Tuning the band gap of CsPbBr2Cl (P4/mmm) by strain along [100] under uniaxial stress

To find the strain along [100] under uniaxial stress at which CsPbBr2Cl (P4/mmm) has a band gap of 1.63 eV within 0.02 eV, runs at several settings are calculated with PBE in VASP 6.6.1. Calculations are available only at -4.5, -3, -1.5 and 0 %.

At 0 %, the first calculation gives 1.70 eV.

The search began at the end of the range of settings, where the result came out too high. This leaves settings on one side only. With −1.5 % the calculation gives 1.62 eV. This meets the target of 1.63 eV within the tolerance, which ends the search.